The task is to find the biaxial strain in the (001) plane at which CaSi (Cmcm) has a volume per atom of 23.630 Å³, within 0.040 Å³. The runs use optB86b-vdW in VASP. Results can be obtained for -0.8, 0, +0.8 and +1.6 %, and for no other settings.

Starting at 0 %, the result is 23.328 Å³.

The value so far is too low. Since stretching a crystal usually gives it more volume, the next setting is +0.8 %, which gives 23.619 Å³.

The search therefore ends here, after two runs, with a result close enough to 23.630 Å³.